Runs with BEEF-vdW in VASP search for the biaxial strain in the (100) plane that brings the density of InTe (I4/mcm) to 5.87 g/cm³, within 0.01 g/cm³. The available settings are -2.4, -1.6, -0.8 and 0 %, and nothing in between can be run.

Starting at −0.8 % yields 5.76 g/cm³.

Because stretching a crystal usually lowers its density, a value that is too low calls for a move toward −2.4 %. There the result is 5.86 g/cm³.

That is within the tolerance of the target, so the search ends.